The mean nearest-neighbour distance of MgZn3O4 (Pm) is to reach 2.0939 Å within 0.0060 Å. The share of Zn replaced by Cd needed is found by calculations with PBEsol in VASP 6.6.1. Calculations can be run at 0, 16.7, 50, 83.3 and 100 % and at no other settings.

The first run, at 16.7 %, gives 1.9772 Å.

Too low, direction unknown from one run. Second run at 50 % gives 2.0095 Å.

The step helped but not enough. Continuing to 100 % gives 2.0956 Å.

That matches 2.0939 Å within tolerance, and the search stops here, after three runs.